Using CP2K with PBEsol, change in volume per atom is calculated candidate by candidate to find which of 14 point defects in crystals that contain tantalum reaches -0.5 % within 0.1 %. As a starting point, the table below gives the distance to the site's neighbours of each candidate from earlier calculations.

```
candidate,crystal structure,defect,mean distance to neighbours (Å)
TaNbO5,Pm,10% Cl,2.42
Ta3NbC2,P2/m,25% B,2.21
TiTaAl6,P4/mmm,"W-doped, cell of 32 atoms",2.81
Ta3Nb5N8,P3m1,12.5% C,2.22
Ta2W2Si5Ge3,Pm,20% Al,2.72
TaNb3As2P2,Pmm2,25% S,2.54
Ta3AlC2,P6_3/mmc,16.7% Zr,2.24
TaNb3Sb2As2,Pmm2,16.7% W,2.75
HfTa2C3,P2/m,25% Nb,2.26
TaSiC2,P3m1,11.1% Al,2.05
TaNbAs2,Imm2,"20% Ti, +0.5% biaxial strain in the (001) plane",2.59
TaPbS2,P6_3/mmc,"Sb-doped, cell of 32 atoms",2.88
TaNb2P3,C2,8.33% Mo,2.50
TaW2MoN4,Amm2,25% C,2.19
```

Guided by earlier results for point defects in crystals that contain tantalum, in which a larger distance to the site's neighbours mostly accompanies a smaller change in volume per atom, the search picks candidates accordingly.

1. We begin with TaW2MoN4 with 25% C, obtaining 0.6 %.
2. A larger distance to the site's neighbours is needed, and TaNb2P3 with 8.33% Mo (2.50 Å) is calculated next, returning -0.5 %.

The result matches the target of -0.5 %, so this crystal is the one sought.